Search among crystals that contain tantalum for a target formation energy

Which of 16 crystals that contain tantalum reaches a formation energy of -1.2986 eV/atom? A deviation of up to 0.1000 eV/atom is accepted. The candidates are calculated one after the other, using r2SCAN in VASP 6.6.1. For each candidate, the mean nearest-neighbour distance was calculated earlier. The table below collects these values.

| candidate | mean nearest-neighbour distance (Å) |
|---|---|
| TaNiB2 (Pnma) | 2.007 |
| LuYTa2O8 (P2) | 1.975 |
| TaAuN2 (R-3m) | 2.074 |
| LuTaO4 (C2/c) | 1.959 |
| TaCo6W (Fm-3m) | 2.531 |
| TiTaNbMo3 (Cmm2) | 2.723 |
| HfTaSiO6 (Imm2) | 1.991 |
| Ta2Nb3P5 (Immm) | 2.470 |
| TiTa5C6 (C2/m) | 2.212 |
| TiTa3C2 (C2/m) | 2.177 |
| Ta2Br (C2/m) | 2.682 |
| Ta2N (P-31m) | 2.149 |
| Ti4Ta3VC8 (C2/m) | 2.168 |
| TaFePb2O6 (P4/mmm) | 2.121 |
| TaNbMo6 (P4/mmm) | 2.759 |
| TaSi2 (P6/mmm) | 2.559 |

Earlier results cover crystals that contain tantalum. Within this group, the formation energy is mostly higher when the mean nearest-neighbour distance is larger. This trend guides the next choice.

TaAuN2 is calculated first. It gives -0.6240 eV/atom.

Too high. The next pick is LuTaO4, whose mean nearest-neighbour distance is smaller, at 1.959 Å. It gives -3.5513 eV/atom.

A straight line through the last two results puts the target at a mean nearest-neighbour distance of about 2.047 Å. Among those left, TaNiB2 comes nearest, at 2.007 Å. It gives -0.6632 eV/atom.

By a straight line through the last two points, the target needs a mean nearest-neighbour distance of about 1.996 Å. Of the remaining crystals, HfTaSiO6 is closest with 1.991 Å. It yields -2.7224 eV/atom.

Outcome: no crystal found. Range expected for the mean nearest-neighbour distance: 1.991 Å to 2.007 Å. This range follows from the results so far and the search rule. No untried candidate lies within it. Closest result: -0.6632 eV/atom, obtained for TaNiB2. Runs made in total: four runs.